# Selecting among sheets that contain tin by electron affinity

The search covers 13 sheets that contain tin for an electron affinity of 4.897 eV ± 0.090 eV. Each candidate is calculated separately with HSE06 in VASP. Crystal structures were relaxed beforehand with PBEsol. The band gap of each candidate is known from earlier calculations and is listed below.

| candidate | band gap (eV) |
|---|---|
| ZrSnSe3S | 0.443 |
| GeSnPb6I16 | 2.815 |
| Zr2TiSnSe3S5 | 0.637 |
| GeSnO2 | 3.425 |
| Hf2PtSnS8 | 1.782 |
| ZrSnO4 | 4.316 |
| Hf2SnSe3S3 | 1.274 |
| Hf2SnS6 | 1.901 |
| CdSnSb2S6 | 1.622 |
| Zr2HfSnO8 | 4.412 |
| GeSnBi4Se8 | 0.890 |
| ZrSnN2Cl2 | 2.521 |
| SnBr2 | 2.964 |

Earlier results for sheets that contain tin show that those with a larger band gap mostly have a smaller electron affinity. This guides the choice of the next candidate. The search starts with CdSnSb2S6: electron affinity is 4.465 eV. The result is below target. Next is GeSnBi4Se8, with a smaller band gap of 0.890 eV, giving 4.811 eV. This is close enough to 4.897 eV. The crystal sought has been found after two runs.